Finding the isotropic strain at which CdS (wurtzite) has a desired band gap

Using the unnamed code with LDA, we searched for the isotropic strain that brought the band gap of CdS (wurtzite) to 1.11 eV, within a tolerance of 0.01 eV. Only the settings -3, -2.4, -1.8, -1.2, -0.6 and 0 % were available for the calculations.

A first calculation was performed at 0 % and yielded 1.03 eV.

Since the opening run at an outermost setting fell short of the target, the search continued on the one remaining side, with -1.2 %, which yielded 1.11 eV.

With this value within the tolerance, the search ended.